## Search over biaxial strain in its plane for the wanted band gap of GaInSe2 (single layer)

The question for GaInSe2 (single layer) is at which biaxial strain in its plane its band gap reaches 0.89 eV, within 0.04 eV. We are answering it with PBE calculations in FLEUR. For the geometry, we relied on structures relaxed earlier with PBEsol. Runs are only possible at 0, +1.2, +2.4 and +4.8 %.

First up is the run at +2.4 %, which gives 1.26 eV. Since the value is too high and one run can't show the direction, we checked 0 % as well, which gives 1.70 eV. The linear estimate from the two most recent runs is about +4.4 %, so we went to the nearest available setting, +4.8 %. That gives 0.88 eV. This meets the target of 0.89 eV within the tolerance, and the search is finished.